## Picking a crystal by surface energy from films that contain tantalum

Aim: find which of 11 films that contain tantalum reaches a surface energy of 1.06 J/m², give or take 0.07 J/m². Method PBE, program CP2K, one crystal at a time.

I collect the mean nearest-neighbour distance of each candidate from earlier calculations in the table below.

```
candidate       crystal structure    film  mean nearest-neighbour distance (Å)
ScTaAl2(100)               Pmn2_1   3.8 Å                                2.673
TiTaSi4(001)                 P2/c   8.3 Å                                2.524
LaTi2TaO8(100)              I-4m2   3.5 Å                                1.851
HfTaO4(11-20)                R-3m   7.1 Å                                2.005
TaAsP(110)                   C2/m  12.3 Å                                2.554
Ta2AsP(010)                  Imm2   6.8 Å                                2.524
TaNb2CN2(001)                Immm  14.0 Å                                2.154
CaTa2O6(100)             P4_2/mnm   7.4 Å                                1.937
TiTaSiGe(100)              Pmn2_1   5.2 Å                                2.535
TaNbN(100)                 P4/nmm   6.2 Å                                2.112
TaW(010)                     Cmmm   6.9 Å                                2.752
```

For films that contain tantalum, earlier results suggest that the surface energy is mostly higher where the mean nearest-neighbour distance is larger. I pick candidates on that basis.

1. For TaNb2CN2(001), the first candidate, the surface energy is 1.68 J/m².
2. Too high. I switch to a smaller mean nearest-neighbour distance, choosing LaTi2TaO8(100) at 1.851 Å: 0.56 J/m².
3. Taking the last two results as a straight line, the target lies at a mean nearest-neighbour distance near 1.986 Å, so I calculate HfTaO4(11-20) (2.005 Å) next: 1.07 J/m².

That is the one. I stop here.